We want to find, among 12 films with (10-10) faces, one with a surface energy of 0.4 J/m² (within 0.1 J/m²). Each candidate is calculated in turn using PBE in VASP 6.6.1. For each candidate we already have the mean nearest-neighbour distance from earlier calculations:

```json
[
  {"candidate": "Li3Sc2AlAs3I3(10-10)", "crystal structure": "P31m", "film": "6.0 Å", "mean nearest-neighbour distance (Å)": 2.6167},
  {"candidate": "FePd(10-10)", "crystal structure": "R-3m", "film": "6.3 Å", "mean nearest-neighbour distance (Å)": 2.5278},
  {"candidate": "RbC8(10-10)", "crystal structure": "P6/mmm", "film": "12.9 Å", "mean nearest-neighbour distance (Å)": 1.6296},
  {"candidate": "AuPt(10-10)", "crystal structure": "R-3m", "film": "4.1 Å", "mean nearest-neighbour distance (Å)": 2.7053},
  {"candidate": "MnTe(10-10)", "crystal structure": "NiAs type", "film": "7.3 Å", "mean nearest-neighbour distance (Å)": 2.7585},
  {"candidate": "MgO(10-10)", "crystal structure": "wurtzite", "film": "5.7 Å", "mean nearest-neighbour distance (Å)": 1.9040},
  {"candidate": "CuSn(10-10)", "crystal structure": "NiAs type", "film": "14.2 Å", "mean nearest-neighbour distance (Å)": 2.6062},
  {"candidate": "ZnPtSn2(10-10)", "crystal structure": "P-3m1", "film": "11.4 Å", "mean nearest-neighbour distance (Å)": 2.6683},
  {"candidate": "NiPd(10-10)", "crystal structure": "R-3m", "film": "3.9 Å", "mean nearest-neighbour distance (Å)": 2.4914},
  {"candidate": "Hf2TiN3(10-10)", "crystal structure": "P-3m1", "film": "10.9 Å", "mean nearest-neighbour distance (Å)": 2.1117},
  {"candidate": "Hf2CrN3(10-10)", "crystal structure": "P-3m1", "film": "5.5 Å", "mean nearest-neighbour distance (Å)": 2.0139},
  {"candidate": "CrGeTe2(10-10)", "crystal structure": "P-3m1", "film": "14.4 Å", "mean nearest-neighbour distance (Å)": 2.8299}
]
```

Earlier results for films with (10-10) faces suggest that a larger mean nearest-neighbour distance usually goes with a lower surface energy, and we use that to guide the choice.

Starting with Hf2CrN3(10-10), the calculated surface energy is 2.3 J/m².

This is too high. Going to a larger mean nearest-neighbour distance leads to MnTe(10-10), at 2.7585 Å, which gives 0.4 J/m².

This crystal matches the target within tolerance, which ends the search.